For NiRuGe4 (R-3m), the biaxial strain in the (10-10) plane was sought at which the calculated density equals 7.837 g/cm³ within 0.007 g/cm³. All runs used PBEsol in Quantum ESPRESSO 7.5. Only the settings -1, 0, +1 and +2 % were accessible in the calculations.

The search begins at -1 %, where the result is 7.885 g/cm³. It is known that stretching a crystal usually lowers its density. With the current value too high, +1 % is chosen next and yields 7.788 g/cm³. Joining the last two runs by a straight line gives an estimate of about 0.0 %, and the closest setting that can be used, 0 %, gives 7.838 g/cm³. That is close enough to 7.837 g/cm³, and the search concludes after three runs.

All runs described above are listed below in the order in which they were made.

| strain (%) | density (g/cm³) |
|---|---|
| -1 | 7.885 |
| 1 | 7.788 |
| 0 | 7.838 |